Our goal here is a minimum direct gap of 1.358 eV for Si (P6_3/mmc), within 0.010 eV. We vary the strain along [11-20] under uniaxial stress and calculate each setting with r2SCAN in VASP 6.6.1. We can only run calculations at 0, +0.5, +1 and +1.5 %, so those are the settings we have to work with.

We begin with +0.5 %, which gives 1.318 eV.

We're below the target, but with a single run we can't tell which direction helps. So we run at +1.5 % and get 1.177 eV.

A straight line through our last two results says about +0.22 %. We pick 0 %, the setting nearest to it, and get 1.383 eV.

No setting does the job. The neighbours 0 % and +0.5 % bracket 1.358 eV, but both miss the tolerance. Of the two, 0 % gets nearest, with 1.383 eV. Interpolating linearly between them, we would hit 1.358 eV at about +0.19 %.